Using G0W0@PBEsol in VASP, we calculate the band gap of 14 crystals of two elements one at a time until one comes to 3.06 eV, within 0.30 eV. The crystal structures had been relaxed beforehand with a different method, r2SCAN. As a guide, the following table lists the mean atomic mass of each candidate, which is known beforehand.

| candidate | mean atomic mass (u) |
|---|---|
| AlN (wurtzite) | 20.49 |
| NaS (P6_3/mmc) | 27.52 |
| Cr2Al (I4/mmm) | 43.66 |
| GaN (wurtzite) | 41.87 |
| ZnO (P6_3/mmc) | 40.69 |
| YN (rock salt) | 51.46 |
| Al2O3 (Cmc2_1) | 20.39 |
| TiRh (P4/mmm) | 75.39 |
| Al3Co2 (P-3m1) | 39.76 |
| Li3Bi (Fm-3m) | 57.45 |
| NaBr (rock salt) | 51.45 |
| SiGe (zinc blende) | 50.36 |
| MgF2 (rutile) | 20.77 |
| GaPt (CsCl type) | 132.40 |

Earlier results for crystals of two elements show that those with a higher mean atomic mass mostly have a smaller band gap. This guides the choice of the next candidate.

For the first candidate, Al2O3, the calculation gives 7.19 eV. That is too high, so next we take a crystal with a higher mean atomic mass: YN, whose mean atomic mass is 51.46 u. It gives 0.71 eV. A straight line through the last two results puts the target at a mean atomic mass of about 40.19 u. Of the candidates left, Al3Co2 comes nearest (39.76 u), and it gives 0.00 eV. The result for Al3Co2 moved away from the target, against the rule of thumb, so the mean atomic mass is evidently not all that counts. We continue the search. To bring the value up, we pick AlN, whose mean atomic mass of 20.49 u is lower. This yields 5.85 eV. Fitting a straight line to the last two results gives a mean atomic mass of about 29.68 u for the target. The best match left is NaS, with 27.52 u, and it gives 2.81 eV. This is the crystal we were looking for, and the search ends here.